This search runs through 8 crystals that contain palladium, one calculation at a time, until one has an elastic constant C33 of 232.25 GPa, within 4.00 GPa. All calculations use MACE-MPA-0 in MACE 0.3.16. Here is the formation energy for each candidate, as found in earlier calculations.

| candidate | structure | formation energy (eV/atom) |
|---|---|---|
| NiPd | P-3m1 | 0.0792 |
| FeNi2Pd | I4/mmm | −0.0441 |
| Co3Ni2Pd | P3m1 | 0.0714 |
| Fe2CoPd | P3m1 | 0.0991 |
| Mn2Ni3Pd3N2 | P4mm | 0.0633 |
| Pd4GeSn | P-6m2 | −0.4436 |
| TiPdRuSi6 | P3m1 | −0.2584 |
| PdPtSi | P3m1 | −0.6288 |

Among crystals that contain palladium, a higher formation energy has mostly gone together with a higher elastic constant C33 in earlier results, and the search makes use of this. For Co3Ni2Pd, tried first, the elastic constant C33 is 373.73 GPa. Too high, so we move to a lower formation energy. The choice is PdPtSi, whose formation energy is −0.6288 eV/atom, and its result is 165.51 GPa. A straight line through the last two results puts the target at a formation energy of about −0.4044 eV/atom. Of the candidates left, Pd4GeSn comes nearest (−0.4436 eV/atom), and it gives 174.64 GPa. Too low, so we move to a higher formation energy. The choice is TiPdRuSi6, whose formation energy is −0.2584 eV/atom, and its result is 232.68 GPa. The target of 232.25 GPa has now been reached closely enough, and this crystal ends the search after four runs.